The question here is what biaxial strain in the (010) plane brings the density of ZrTi2Pb3O9 (Pm) to 7.808 g/cm³, within 0.010 g/cm³. Runs with PBEsol in Quantum ESPRESSO are used to find it. Calculations exist at 0, +1, +2 and +3 %. Settings in between were not run.

The search starts at +1 %, where the result is 7.903 g/cm³.

At this point the value is too high. The search continues on the side given by the fact that stretching a crystal usually lowers its density, which leads to +2 % and a result of 7.805 g/cm³.

Since this falls within the tolerance, the search is complete.